We searched for the biaxial strain in the (001) plane that brings the volume per atom of ReTcB4 (C2/m) to 8.948 Å³ within 0.020 Å³, calculating each setting with MACE-MPA-0 in MACE 0.3.16. The available runs are restricted to -1.5, -0.75, 0, +0.75 and +1.5 %, and intermediate settings were not computed.

The first run, at −1.5 %, gives 8.857 Å³. Given that stretching a crystal usually gives it more volume, a value that is too low points toward 0 %, and the run there gave 9.052 Å³.

A straight line through the last two runs reaches the target at about −0.80 %. The nearest available setting is −0.75 %, which gives 8.954 Å³. The result falls within the tolerance, so no further runs are needed. In total the search took three runs.